Finding the share of Ta replaced by Nb at which Ta6Fe7 (R-3m) reaches a target density

At which share of Ta replaced by Nb does the density of Ta6Fe7 (R-3m) reach 9.5 g/cm³, within 0.2 g/cm³? I answer this with PBEsol calculations in the unnamed plane-wave code. I can run calculations only at the following settings: 0, 16.7, 50, 83.3 and 100 %.

The first run, at 50 %, gives 11.5 g/cm³. That is too high, and one run does not show which way to go, so I try 16.7 %. It gives 13.1 g/cm³. Since the last step went the wrong way, the next run is at 83.3 %. The result is 9.8 g/cm³. Since the last step helped but did not suffice, I go further, to 100 %, and obtain 9.0 g/cm³. The search ends without a match. Results for 83.3 % and 100 %, adjacent settings, fall on either side of 9.5 g/cm³, and both are outside the tolerance. 83.3 % comes closest at 9.8 g/cm³. Interpolating linearly between them, I estimate the target setting at about 90 %.

For reference, I give the full list of runs in the order in which they were carried out.

| share replaced (%) | density (g/cm³) |
|---|---|
| 50 | 11.5 |
| 16.7 | 13.1 |
| 83.3 | 9.8 |
| 100 | 9.0 |